At which thickness of a film with (11-20) faces does the electron affinity of Cd2TeSe (P3m1) come to 3.903 eV, within 0.020 eV? HSE06@PBE calculations in GPAW were used to find out. The geometries used were taken from prior relaxations with PBEsol. Runs were restricted to 6.7, 8.9, 11.1 and 13.3 Å.

Run one was done at 6.7 Å and gave 3.620 eV. The search started from an end setting, where the value was found to be too low. This left settings on one side only. 8.9 Å followed and yielded 3.788 eV. The result moved toward the target without reaching it. The search continued to 11.1 Å, which gave 3.906 eV. The target of 3.903 eV was met at 11.1 Å, with 3.906 eV, after three runs.

The runs described above are listed below in the order in which they were carried out.

| thickness (Å) | electron affinity (eV) |
|---|---|
| 6.7 | 3.620 |
| 8.9 | 3.788 |
| 11.1 | 3.906 |